Sought: which of 16 crystals that contain antimony has a maximum zone-centre phonon frequency without LO shift of 568 cm⁻¹, within 20 cm⁻¹. The maximum zone-centre phonon frequency without LO shift is calculated with MACE-MPA-0 in MACE, one candidate at a time. Known mean nearest-neighbour distance of the candidates, from previous calculations:

| candidate | structure | mean nearest-neighbour distance (Å) |
|---|---|---|
| In3Sb2As | Imm2 | 2.748 |
| Hf3Sb2S3 | P-62m | 2.626 |
| In4SbAsP2 | P-4m2 | 2.646 |
| Au4SiGeSb4 | Amm2 | 2.634 |
| InAuSb2 | P-4m2 | 2.729 |
| Co3Cu3Sb2 | P-4m2 | 2.665 |
| Ba2TaSbO6 | R-3 | 2.203 |
| MgSb2 | I4/mcm | 2.971 |
| NbPb2SbO6 | Amm2 | 2.014 |
| GaIn3Sb4 | R3m | 2.796 |
| K6BiSbO8 | P2 | 2.286 |
| BaPd2SbP | P4mm | 2.722 |
| In5Sb2As2P | Cm | 2.682 |
| SrHfNi2Sb2 | R3m | 2.642 |
| GaIn2SbAs2 | P-3m1 | 2.820 |
| SiSnSb2 | P4/mmm | 3.078 |

The choice was guided by earlier results for crystals that contain antimony: where the mean nearest-neighbour distance is larger, the maximum zone-centre phonon frequency without LO shift is mostly lower.

The search starts with SiSnSb2, for which a maximum zone-centre phonon frequency without LO shift of 103 cm⁻¹ is obtained. Since the last value falls short of the target, a candidate with a smaller mean nearest-neighbour distance is chosen. Hf3Sb2S3 (2.626 Å) gives 298 cm⁻¹. Too low. Next comes K6BiSbO8, whose mean nearest-neighbour distance is smaller (2.286 Å). Result: 567 cm⁻¹. This crystal matches the target, so the search is stopped. Total: three runs.